For BaSrTi2O6 (R3m), which biaxial strain in the (0001) plane gives a mean nearest-neighbour distance of 2.0570 Å, within 0.0008 Å? I find out by running PBEsol calculations in VASP. I can only run the calculations at -2, -1, 0, +1 and +2 %, so the answer must be picked from these settings.

My first run, at 0 %, gives 2.0653 Å. This is too high, and one run does not tell me which way to go. So I make a second run at −2 %, which gives 2.0722 Å. Drawing a straight line through the last two results, I expect the target near +2.4 %. I run the closest available setting, +2 %, and get 2.0566 Å. That is within the tolerance, which ends the search.